This search concerns NbWO4 (Cmmm): which biaxial strain in the (001) plane brings its density to 8.41 g/cm³, within 0.02 g/cm³? Each run is a calculation with PET-MAD-S 1.6 in UPET. Runs can be carried out at the following settings only: -2.4, -1.2, 0, +1.2 and +2.4 %.

The search begins at 0 %, with a result of 8.30 g/cm³.
The value obtained is too low. Physically, stretching a crystal usually lowers its density. The search accordingly proceeds to −2.4 %, with a result of 8.50 g/cm³.
A linear estimate through the two latest runs gives about −1.3 %. The run at the nearest setting, −1.2 %, yields 8.42 g/cm³.
This agrees with the target of 8.41 g/cm³ within the tolerance. The search stops.